We search 11 crystals of space group P4/mmm that contain tungsten for a shear modulus of 77.7 GPa, within 2.0 GPa. The calculations use MACE-MPA-0 in MACE. One candidate is done at a time.

Below is the formation energy for each candidate, taken from earlier calculations.

```json
[
  {"candidate": "TiCo6W", "formation energy (eV/atom)": -0.19},
  {"candidate": "VWGe4", "formation energy (eV/atom)": -0.04},
  {"candidate": "TaWGe4", "formation energy (eV/atom)": -0.06},
  {"candidate": "TaVW2", "formation energy (eV/atom)": -0.04},
  {"candidate": "Ta3Ru2W", "formation energy (eV/atom)": -0.30},
  {"candidate": "TaIr2W", "formation energy (eV/atom)": -0.43},
  {"candidate": "CoPtW6", "formation energy (eV/atom)": 0.11},
  {"candidate": "Ta2CuW", "formation energy (eV/atom)": 0.02},
  {"candidate": "NbWGe4", "formation energy (eV/atom)": -0.12},
  {"candidate": "Ta4Co2WMo", "formation energy (eV/atom)": -0.11},
  {"candidate": "PtRhW6", "formation energy (eV/atom)": 0.05}
]
```

Earlier data on crystals of space group P4/mmm that contain tungsten help here. Those with a higher formation energy tend to have a lower shear modulus. So the formation energy points to the next candidate.

First candidate: Ta4Co2WMo, giving 87.7 GPa. Too high. Next comes a crystal with a higher formation energy, VWGe4 (-0.04 eV/atom). Result: 105.4 GPa. VWGe4 breaks the rule of thumb. Its result lies further from the target. Other factors besides the formation energy matter. The search continues. Since the result is too high, the next candidate has a higher formation energy. This is CoPtW6, with 0.11 eV/atom. Its result: 63.6 GPa. By a linear estimate the target lies at a formation energy near 0.06 eV/atom. Among those left, PtRhW6 is closest (0.05 eV/atom). Its result: 70.9 GPa. The result is below the target. So the next pick is Ta2CuW, with a lower formation energy of 0.02 eV/atom. It gives 77.5 GPa. This is the crystal that was sought.